# Search over share of Se replaced by Sb for a target lattice parameter c in CdSe (wurtzite)

At which share of Se replaced by Sb does the lattice parameter c of CdSe (wurtzite) come to 7.1641 Å, within 0.0200 Å? r2SCAN calculations in VASP 6.6.1 were used to find out. Only the settings 0, 5.56, 12.5 and 25 % were available for runs.

The search started at 0 %, which gave 7.0850 Å. The initial setting was at one end of the range, and the result was too low. All remaining candidates lay on one side of it. The next run used 12.5 % and gave 7.2550 Å.

By linear estimate from the two latest runs, the target lay near 5.8 %. The next run used 5.56 % and gave 7.1562 Å. This was within the tolerance, and the search ended after three runs.